Adjusting the pressure to reach a target shortest interatomic distance in InSb (rock salt)

The task was to determine the pressure that brings the shortest interatomic distance of InSb (rock salt) to 2.649 Å within 0.020 Å. I used PBEsol in the unnamed code for this. Runs are possible only at the following settings: -2, -1, 0, 0.3, 0.7, 1.5, 1.8, 3, 4.2, 5, 7.5, 9, 10, 18, 30, 45 and 60 GPa.

A first run at 0 GPa gave a value of 3.017 Å. With the result too high, I relied on the fact that pressure usually brings the atoms closer together. That points towards 4.2 GPa, which gave 2.954 Å. A linear estimate from the last two runs places the target at about 24.53 GPa. I ran the nearest available setting, 30 GPa, and obtained 2.755 Å. Drawing a straight line through the last two results, one arrives at about 43.74 GPa. The closest setting available is 45 GPa, and it gave 2.690 Å. A linear estimate based on the last two runs gives about 54.46 GPa, so I took the nearest available setting, 60 GPa. It gave 2.640 Å. With this result the target is met within the tolerance, after five runs.

I have collected all of these runs in the following table, in chronological order.

<table>
<tr><th>pressure (GPa)</th><th>shortest distance (Å)</th></tr>
<tr><td>0</td><td>3.017</td></tr>
<tr><td>4.2</td><td>2.954</td></tr>
<tr><td>30</td><td>2.755</td></tr>
<tr><td>45</td><td>2.690</td></tr>
<tr><td>60</td><td>2.640</td></tr>
</table>